## Search over strain along [110] under uniaxial stress for a specified mean nearest-neighbour distance of Na2LaNdO4 (I-4m2)

We require the strain along [110] under uniaxial stress that brings the mean nearest-neighbour distance of Na2LaNdO4 (I-4m2) to 2.381 Å (tolerance 0.001 Å). Runs were made with VASP at the PBEsol level. Only the settings 0, +1, +2 and +3 % are available for calculation.

The initial run was made at 0 % and gave 2.377 Å. Because stretching a crystal usually moves its atoms apart, a value that is too low points towards +2 %. That setting is run next and yields 2.384 Å. Drawing a straight line through the two most recent results puts the target near +1.1 %. At +1 %, the closest available setting, the result is 2.381 Å. The result is within tolerance of the target of 2.381 Å, and the search closes here.